We determine the strain along [1-100] under uniaxial stress at which the volume per atom of NbMoS4 (P-6m2) reaches 17.953 Å³ within 0.010 Å³, using PBE+D3(BJ) calculations in the unnamed plane-wave code. Calculations are available only at the following settings: -1, -0.5, 0, +0.5 and +1 %.

The first run, at 0 %, gives 17.987 Å³. The current value is too high. Since stretching a crystal usually gives it more volume, the next run uses -1 % and gives 17.874 Å³. A linear fit to the two most recent results places the target near -0.30 %. At -0.5 %, the nearest setting available, the result is 17.930 Å³. The search ends without a match. Adjacent settings -0.5 % and 0 % bracket the target of 17.953 Å³, yet both results fall outside the tolerance. The nearest result is 17.930 Å³, from -0.5 %, and a straight line between the two reaches the target near -0.30 %.